# Search among crystals of space group Immm for a target mean nearest-neighbour distance

Sought: a crystal among 11 crystals of space group Immm whose mean nearest-neighbour distance is 1.8967 Å, within 0.0400 Å. The mean nearest-neighbour distance is obtained with r2SCAN in VASP, for one candidate at a time.

The mean atomic mass of each candidate is already known and is listed below.

```
candidate     mean atomic mass (u)
Sr2CuS3                       55.8
CuBiO2                        76.1
AlGaIn2Te3Se                  98.5
Hf3GaN2                      105.5
Sn3PbSeS3                     92.3
BiSbTe3                      142.7
Y2TaN3O                       59.5
ZrGe2O6                       36.9
Sn3Se2S                       91.0
Mo3PbO8                       51.9
Ca5Se4S                       54.8
```

For crystals of space group Immm, earlier results indicate that the mean atomic mass and the mean nearest-neighbour distance mostly rise together. Candidates were therefore chosen on this basis.

Y2TaN3O is calculated first. A mean nearest-neighbour distance of 2.0641 Å is obtained. The last value lies above the target. Moving to a lower mean atomic mass, Mo3PbO8 (51.9 u) is calculated, and 1.9995 Å is obtained. A straight line through the last two results puts the target at a mean atomic mass of about 39.8 u. Of the remaining candidates, ZrGe2O6 comes closest (36.9 u), and it gives 1.9352 Å. The target of 1.8967 Å is matched within the tolerance by this crystal, and the search was closed after three runs.